Reaching a target band gap in Ga2TeS2 (I4_1md) by adjusting the biaxial strain in the (001) plane

The question is at which biaxial strain in the (001) plane the band gap of Ga2TeS2 (I4_1md) reaches 1.857 eV, within 0.010 eV. Calculations with PBEsol in GPAW are used to answer it. Calculations are available only at -3.6, -2.4, -1.2 and 0 %.

The initial run is made at 0 % and gives 1.977 eV. The first run used an extreme setting, and its value was too high. Only settings on one side therefore remain. The next run uses −1.2 %. It gives 1.923 eV.

The last two runs define a straight line that meets the target at roughly −2.7 %. The setting −2.4 % lies closest to this. It gives 1.850 eV. The target of 1.857 eV is thus met within the tolerance. The search ends after three runs.

Table 1 gathers the runs described in this section. Each row corresponds to one run, in the order performed.

```json
[
  {"strain (%)": 0, "band gap (eV)": 1.977},
  {"strain (%)": -1.2, "band gap (eV)": 1.923},
  {"strain (%)": -2.4, "band gap (eV)": 1.850}
]
```